This section concerns the biaxial strain in its plane needed for the work function of CeTe3 (single layer) to reach 4.735 eV, within a tolerance of 0.020 eV. I ran PBE calculations in GPAW 26.7.0 at successive settings. The crystal structures were relaxed beforehand with LDA. Calculations can be carried out only at the following settings: -2, -1, 0, +1 and +2 %.

The first run, at 0 %, gave 4.568 eV. With the result below the target and no direction yet known, I tried -1 % next, which gave 4.479 eV. A linear estimate from the last two runs places the target near +1.9 %. I therefore ran at +2 %, the closest setting available, and obtained 4.734 eV. This is close enough to 4.735 eV to fall within the tolerance, so no further runs were needed.